Here the question is which of 12 crystals of space group Fm-3m has a formation energy of -2.058 eV/atom, within 0.100 eV/atom. To answer it, I calculate the formation energy with PBE in VASP, one crystal at a time. The table shows the mean nearest-neighbour distance of the candidates, taken from earlier calculations.

| candidate | mean nearest-neighbour distance (Å) |
|---|---|
| Ce2ZrCoO6 | 2.116 |
| K2SeBr6 | 2.862 |
| NaAu3 | 2.903 |
| K2CoAgF6 | 2.208 |
| NaLaRu2O6 | 2.124 |
| Na2NbSbO6 | 2.143 |
| Sr2HfSnO6 | 2.232 |
| Ga3Au | 2.893 |
| YPb2BiO6 | 2.293 |
| ZrZn3 | 2.775 |
| Cs2TiCl6 | 2.673 |
| K2NaMoF6 | 2.282 |

Within crystals of space group Fm-3m, the earlier data show that a larger mean nearest-neighbour distance usually means a higher formation energy. This guides which crystal I look at next.

For Ce2ZrCoO6, the first crystal I calculate, the result is -2.623 eV/atom. To bring the value up, I go to a crystal with a larger mean nearest-neighbour distance: YPb2BiO6 (2.293 Å). It gives -1.563 eV/atom. Fitting a straight line through the two latest results, I estimate a mean nearest-neighbour distance of about 2.210 Å. No remaining crystal is closer than K2CoAgF6, with 2.208 Å, which gives -2.078 eV/atom. The search ends with K2CoAgF6, whose value of -2.078 eV/atom meets the target of -2.058 eV/atom.